Using PBE0@PBE in GPAW, we looked for the biaxial strain in the (001) plane at which the band gap of Ge2Sn2Te3Se (Pm) comes to 1.49 eV, allowing a deviation of 0.01 eV. The crystal structures had been relaxed beforehand with r2SCAN+rVV10. Calculations are available only at -0.5, 0, +0.5 and +1 %, so the answer is limited to these settings.

We started at 0 %, which gives 1.33 eV. Since the value is too low and one run cannot tell which way to go, we checked +1 % as well and found 1.49 eV. That is close enough to the target, 1.49 eV, and the search stops here after two runs.